**Which share of Al replaced by Ga brings the maximum zone-centre vibration frequency of Al2O3 (R-3c) to a set value**

Using SevenNet-0 in SevenNet, we calculate the maximum zone-centre vibration frequency of Al2O3 (R-3c) at several values of the share of Al replaced by Ga until it reaches 718.76 cm⁻¹, within 3.00 cm⁻¹. Here the available settings are 0, 25, 50, 75 and 100 %, and results exist for no others.

At 75 %, the first run gives a value of 663.00 cm⁻¹.
This is too low, and with a single run it is not clear which way to go, so a second run is made at 25 %. It gives 699.38 cm⁻¹.
The last step went the right way but not far enough, so the next run is at 0 %, further on. It gives 716.84 cm⁻¹.
The result agrees with 718.76 cm⁻¹ to within the tolerance, and no further runs are needed.